## Share of Ti replaced by Zr as a route to a target lattice parameter a in TiPdSn (half-Heusler)

To find the share of Ti replaced by Zr that brings the lattice parameter a of TiPdSn (half-Heusler) to 6.397 Å within 0.009 Å, runs with MACE-MPA-0 in MACE are made at several settings. Runs could be performed at 0, 25, 50, 75 and 100 % and at no other settings.

To begin with, a run at 25 % gives 6.255 Å.

A second run at 0 % is needed, because the value is too low and one run does not reveal which way to move. It gives 6.210 Å.

Turning in the other direction, a run at 50 % gives 6.300 Å.

The direction was right, the distance not. At 75 %, further along, the value is 6.344 Å.

Although the last step moved in the right direction, it fell short, and a run further on at 100 % gives 6.391 Å.

Since this is within the tolerance of the target value, the search was complete after five runs.